# Adjusting biaxial strain in the (001) plane to reach a target minimum direct gap in CaSiO3 (cubic perovskite)

The aim is to find the biaxial strain in the (001) plane that brings the minimum direct gap of CaSiO3 (cubic perovskite) to 6.014 eV, within a tolerance of 0.020 eV. The calculations are carried out with r2SCAN in VASP. Calculations could be carried out only at the following settings: -2.25, -1.5, -0.75 and 0 %.

The series began at 0 %, with a result of 5.876 eV. Since the first run already sat at the end of the range and fell short of the target, the only settings left to test are on the opposite side. Setting −0.75 % was taken next and gave 6.003 eV. This result falls within the accepted tolerance around the target of 6.014 eV. No further setting was tested.